**Tuning the transverse speed of sound of CsH (rock salt) through the share of Cs replaced by Rb**

The question was at which share of Cs replaced by Rb the transverse speed of sound of CsH (rock salt) reached 1.36 km/s, within 0.02 km/s. We answered it with PET-OMAD-S calculations in UPET. We could run the calculations at 0, 25, 50, 75 and 100 % and at no other settings.

We started at 25 %. The result was 1.46 km/s. That was too high. One run did not show which way to go, so we tried 50 %. It gave 1.58 km/s.

The linear estimate from the last two runs was about 4 %. The nearest setting we could use was 0 %. There the value was 1.35 km/s. The result was close enough to the target of 1.36 km/s. The search ended after three runs.